The goal is a band gap of 1.461 eV, within 0.300 eV. The candidates are 11 crystals of space group F-43m. We compute them one by one using HSE06 in the unnamed plane-wave code. The structures were relaxed beforehand. That was done with PBE.

Before any run, we have the mean atomic mass of each candidate. It is listed below.

| candidate | mean atomic mass (u) |
|---|---|
| NaSrLaTeO6 | 47 |
| CaSO4 | 23 |
| SrLaCuTeO6 | 51 |
| SrLaAgTeO6 | 56 |
| TaTeS | 114 |
| HgSO4 | 49 |
| ReTeS | 115 |
| BaHfTiSnO6 | 58 |
| BaSrHfTiO6 | 55 |
| KNaTaAsO6 | 41 |
| BeSO4 | 18 |

Earlier results for crystals of space group F-43m show a trend. Those with a higher mean atomic mass mostly have a smaller band gap. We use this to guide the choice.

1. We calculate BeSO4 first and get 7.839 eV.
2. Too high. We move to TaTeS, whose mean atomic mass is higher at 114 u. That gives 0.000 eV.
3. The value is below the target. Next comes a crystal with a lower mean atomic mass: SrLaAgTeO6, at 56 u. Its result is 1.427 eV.

This meets 1.461 eV within the tolerance. So the search has found its crystal.